Question: which of 12 crystals that contain tin has an elastic constant C44 of 68 GPa, within 2 GPa? The elastic constant C44 is calculated for one candidate at a time, with PBE in VASP 6.6.1.

Known mean nearest-neighbour distance values for the candidates, from earlier calculations:

| candidate | structure | mean nearest-neighbour distance (Å) |
|---|---|---|
| GeSn2Te2Se | P3m1 | 2.95 |
| RbSnBr3 | cubic perovskite | 3.18 |
| SnPb4Se5 | I4/mmm | 3.07 |
| GeSnS2 | R3m | 2.68 |
| Ge7Sn | P-43m | 2.53 |
| MgSn2Se2S | P-3m1 | 2.86 |
| Mg2Sn | antifluorite | 2.95 |
| SrHf2SnO6 | P4/mmm | 2.24 |
| Si9Sn | I-4 | 2.39 |
| GeSn3 | P-4m2 | 2.76 |
| GeSnSeS | P4/mmm | 2.87 |
| LaSnPb2 | P4/mmm | 3.48 |

Choice of candidate uses a trend from earlier results: among crystals that contain tin, those with a larger mean nearest-neighbour distance mostly have a lower elastic constant C44.

1. First candidate: MgSn2Se2S, with an elastic constant C44 of 36 GPa.
2. To bring the value up, SrHf2SnO6 is chosen (mean nearest-neighbour distance 2.24 Å, smaller). Result: 71 GPa.
3. By a straight-line estimate the target lies at a mean nearest-neighbour distance of about 2.29 Å. Next is Si9Sn (2.39 Å), the closest left: 68 GPa.

The value for Si9Sn, 68 GPa, meets the target.